We search for the biaxial strain in the (0001) plane at which the mean nearest-neighbour distance of W4SeS7 (P3m1) reaches 2.4141 Å within 0.0008 Å, using PET-MAD-S 1.6+D3(BJ) calculations in UPET 0.3.1. The available settings are limited to -1, -0.5, 0, +0.5 and +1 %.

A first run at 0 % gives a value of 2.4183 Å. The current value is too high. Since stretching a crystal usually moves its atoms apart, the next run uses −0.5 % and gives 2.4144 Å. This lies within the tolerance of the target, and the search ends here.